At which strain along [100] under uniaxial stress does Cs3BrCl2 (Immm) have a mean nearest-neighbour distance of 3.4827 Å? A deviation of up to 0.0007 Å is accepted. The search uses PET-MAD-S 1.6 calculations run in UPET 0.3.1. Runs are possible only at the following settings: -3.6, -2.4, -1.2 and 0 %.

At 0 %, the first run gives 3.4973 Å. Status: the value is too high. Known relation: stretching a crystal usually moves its atoms apart. Next setting: -2.4 %. Result: 3.4874 Å. The last two results define a straight line. It meets the target near -3.5 %. The next run is at -3.6 %, the nearest available setting, and gives 3.4828 Å. The condition is fulfilled. No further runs are needed.